The question for CoBiO3 (R3c) is at which biaxial strain in the (0001) plane its volume per atom reaches 10.762 Å³, within 0.020 Å³. We are answering it with PBEsol calculations in VASP 6.6.1. Only -2, -1, 0, +1 and +2 % are open to us as settings for the runs.

First up is the run at 0 %, which gives 10.852 Å³.

Our current value is too high, and stretching a crystal usually gives it more volume. That tells us which side to search, so the next setting was -2 %, giving 10.665 Å³.

Drawing a straight line through the last two results puts the target near -1.0 %. We ran the closest available setting, -1 %, and got 10.756 Å³.

This is close enough to the target of 10.762 Å³, and we stop after three runs.